Finding the biaxial strain in the (0001) plane that gives C (P6_3/mmc) the wanted density

Let's find, for C (P6_3/mmc), the biaxial strain in the (0001) plane at which the density is 3.70 g/cm³, allowing 0.01 g/cm³ either way. The calculations are done with rSCAN in GPAW. Here the choice is fixed in advance: a run is possible at -2, -1, 0, +1 and +2 % and at no other setting.

First we try 0 %, which gives 3.55 g/cm³.
With the value too low, and given that stretching a crystal usually lowers its density, the next setting to try is -1 %. It gives 3.62 g/cm³.
Put a straight line through the last two results and it crosses the target around -2.1 %. The closest setting on offer is -2 %, which gives 3.70 g/cm³.
That is within the tolerance, so we stop.